Controlling the lattice parameter a of CdPbS2 (P3m1) by pressure

The question is at which pressure the lattice parameter a of CdPbS2 (P3m1) reaches 4.20 Å, within 0.01 Å. Calculations with PBE in ABINIT answer it. Calculations are available only at 0, 1.5, 3 and 4.5 GPa, so the answer must be chosen from these settings.

A first calculation at 0 GPa yields 4.26 Å.

Because pressure usually shortens the lattice parameters, a value that is too high calls for a move to 3 GPa. That setting gives 4.14 Å.

A straight line through the last two runs reaches the target near 1.5 GPa. The nearest available setting, 1.5 GPa, gives 4.20 Å.

This agrees with the target of 4.20 Å within the tolerance, so the search ends after three runs.